A sequence of runs with PBEsol in VASP 6.6.1 is carried out to identify the biaxial strain in the (001) plane at which the mean nearest-neighbour distance of Co2NiCu (Pmm2) equals 2.43 Å within 0.01 Å. The settings considered here are restricted to -3.6, -2.4, -1.2 and 0 %.

An initial run is made at 0 % and results in 2.45 Å. It is known that stretching a crystal usually moves its atoms apart. With the current value too high, the calculation was therefore repeated at -1.2 %, which yielded 2.43 Å. With this value, the target of 2.43 Å is met within the tolerance, so the search was ended after two runs.